## Finding the biaxial strain in the (001) plane that gives Ta2Nb2V2C5N (Pm) a chosen density

The question here is at which biaxial strain in the (001) plane the density of Ta2Nb2V2C5N (Pm) reaches 9.020 g/cm³, within 0.020 g/cm³. We answer it with PET-OMat-S calculations in UPET. The list of possible settings is short: -2, -1, 0, +1 and +2 %. Nothing outside that list can be run.

At 0 %, our first calculation comes out at 8.841 g/cm³. The value so far is too low. We know that stretching a crystal usually lowers its density, so the next setting should be on the side this points to. That is -2 %, and it gives 9.020 g/cm³. That is within the tolerance, and the search stops after two runs.